One candidate at a time, the bulk modulus of 15 crystals of four elements is calculated with PBEsol in the unnamed code until one comes to 53 GPa within 6 GPa. The volume per atom of each candidate, from earlier calculations, is listed below.

```
candidate    structure  volume per atom (Å³)
Ba2TiFeO6       P4/mmm                  12.1
Na2SrCdSb2      Pmc2_1                  28.7
MgSnAsP            R3m                  26.2
MgBiSbO6        P4_2nm                  12.1
Na2GaInS4          I-4                  24.3
Y6ScAlN8          C2/m                  13.2
GeSnSeS            R3m                  22.8
Zn6TeSeS4         P3m1                  21.1
AlGa5As3P3          Pm                  21.4
Cs2GePbI6        Fm-3m                  44.1
NiPtSiGe        Pmn2_1                  14.1
TiAgRuW           P4mm                  15.6
SiGe2SnO8           C2                  15.3
Cd2Hg2Te3Se       P3m1                  32.9
AlGa2AsP2       C222_1                  21.0
```

The choice is guided by earlier results for crystals of four elements: where the volume per atom is larger, the bulk modulus is mostly lower. The first candidate is Cs2GePbI6, with a bulk modulus of 19 GPa. That is too low. The next candidate has a smaller volume per atom: Cd2Hg2Te3Se (32.9 Å³), which gives 43 GPa. A straight line through the last two results puts the target at a volume per atom of about 28.2 Å³. Of those left, Na2SrCdSb2 comes nearest (28.7 Å³) and gives 31 GPa. The rule of thumb fails for Na2SrCdSb2, whose result lies further from the target. The volume per atom is not the only factor. The search goes on. As the value is below the target, MgSnAsP is chosen next for its smaller volume per atom of 26.2 Å³. It yields 50 GPa. Close enough to 53 GPa, so this crystal is the one looked for.